At what pressure does the minimum direct gap of HfSeS (P3m1) reach 1.414 eV, within 0.003 eV? Calculations with LDA in Elk 10.4.9 were used to find out. Be aware that the structures were not relaxed with the same method. The relaxation was done earlier with PBE+D3(BJ). Calculations are available only at the following settings: 0, 0.5, 1 and 2 GPa.

A first calculation at 0 GPa yields 1.419 eV. The first run sat at one end of the available settings and its value came out too high. That leaves only the settings on one side, so the next run uses 1 GPa, which gives 1.394 eV. Because the target lies between what 0 GPa and 1 GPa gave, we chose 0.5 GPa, which sits between the two, and got 1.412 eV. The run at 0.5 GPa gives 1.412 eV, which lies within tolerance of the target, so the search stops after three runs. By interpolation between the runs, the value would equal 1.414 eV at roughly 0.357 GPa.